Searching crystals that contain phosphorus for a target effective hole mass

Using revPBE in GPAW, candidates from 10 crystals that contain phosphorus are calculated one after the other until one has an effective hole mass within 0.01 mₑ of 0.16 mₑ. For the structures, a prior PBE relaxation was used.

From earlier runs, the band gap of each candidate is as follows.

```
candidate,band gap (eV)
Na6SbPS8 (P-4),1.843
Al5GaP6 (Cm),1.919
Ga2In3P5 (Imm2),0.801
BaSrMg4P4 (P-3m1),1.252
LiMgP (Pnma),0.662
B4SbAs2P (P-42m),0.924
Ga6Sb2AsP3 (C2),0.330
AlGaIn3P5 (Cm),1.028
Al4GaAs2P3 (Imm2),1.507
AlGaInP3 (P3m1),1.116
```

Among crystals that contain phosphorus, a larger band gap has mostly gone with a larger effective hole mass in earlier results, so the choice is made with that in mind.

1. Starting with B4SbAs2P, the result is 0.24 mₑ.
2. Too high. Next is Ga2In3P5, which has a smaller band gap (0.801 eV), giving 0.16 mₑ.

This is the crystal we were looking for, so the search stops here.